The task is to find the share of Br replaced by I at which LiBr (rock salt) has a mean nearest-neighbour distance of 2.70 Å, to within 0.01 Å. The calculations use PBEsol in VASP 6.6.1. The calculations can be set up for the following settings and no others: 0, 25, 50, 75 and 100 %.

A first run at 50 % returns 2.83 Å.

This is too high, and one run does not show which way to go. A second run at 75 % gives 2.90 Å.

The last two runs define a line that meets the target near 4 %. Running at 0 %, the nearest setting, gives 2.71 Å.

The deviation from the target of 2.70 Å is within the tolerance, so no further runs are needed.